Solution sheet: mean nearest-neighbour distance of crystals that contain palladium

Which of 13 crystals that contain palladium has a mean nearest-neighbour distance of 2.463 Å, within 0.020 Å? The mean nearest-neighbour distance is calculated for one candidate at a time, with LDA in SIESTA.

Known values of the mean atomic mass for all candidates:

```
candidate     structure  mean atomic mass (u)
Ta3Pd             Pm-3n                162.32
PdPtSiGe         Pmn2_1                100.55
CuAgPdSn          F-43m                 99.14
Mn2AuPd         Heusler                103.32
In2Ni3Pd3Sb2       Pmm2                 96.85
Sr2ZnPdO4        P4/mmm                 51.38
PdReTe4           P-3m1                133.84
CoPdPt2Si4           Pm                 83.48
FePdTe2Se2         P2/m                 95.90
ScAlPd2         Heusler                 71.19
NiPd2IrSi4           Pm                 72.01
Ag2PdSn            P3m1                110.22
PdPtTe2Se2         P2/m                119.11
```

The rule for crystals that contain palladium is simple. A higher mean atomic mass mostly comes with a larger mean nearest-neighbour distance. So mean atomic mass guides the search.

Start with PdPtTe2Se2. The result is 2.594 Å. The result is above the target. We pick a crystal with a lower mean atomic mass. This is PdPtSiGe, at 100.55 u. It gives 2.461 Å. This crystal fits. The search stops here.